Goal: among 9 crystals of three elements, find one with a bulk modulus of 144.5 GPa within 5.0 GPa. Each candidate is calculated in turn with PET-MAD-S 1.6 using UPET. Earlier calculations give the mean nearest-neighbour distance of each candidate:

```
candidate  structure  mean nearest-neighbour distance (Å)
HfTaSi4       P2_1/m                                 2.53
Ti2SiC          R-3m                                 2.26
TiAlN2         P-4m2                                 1.92
InB3N4         P-43m                                 1.71
ZnRh2Ge3        Fmm2                                 2.57
K3NaAu8         P3m1                                 2.99
AlCu2Ru        P-3m1                                 2.59
NaCuSi      P6_3/mmc                                 2.58
TaNbW2          Pmmm                                 2.79
```

The choice is guided by earlier results for crystals of three elements: where the mean nearest-neighbour distance is larger, the bulk modulus is mostly lower.

With NaCuSi as the starting point, the result is 44.5 GPa.

With the value too low, TiAlN2 is tried next for its smaller mean nearest-neighbour distance of 1.92 Å. Result: 194.1 GPa.

Linear estimate: a mean nearest-neighbour distance near 2.14 Å. The closest remaining candidate is Ti2SiC at 2.26 Å, which yields 145.3 GPa.

The search ends here, after three runs: this crystal meets the target, 144.5 GPa.